Calculations with UPET at the PET-OMat-S level were used to find the pressure for which the density of LiBr (wurtzite) lies within 0.020 g/cm³ of 3.171 g/cm³. I could run the calculations only at the following settings: 0, 1.5, 3 and 4.5 GPa.

The starting point was 0 GPa, where the value came out as 2.819 g/cm³. It is known that pressure raises the density. Because the current value was too low, this pointed to 3 GPa as the next setting, and the run there gave 3.177 g/cm³. The result meets the target of 3.171 g/cm³ within the tolerance, which ended the search after two runs.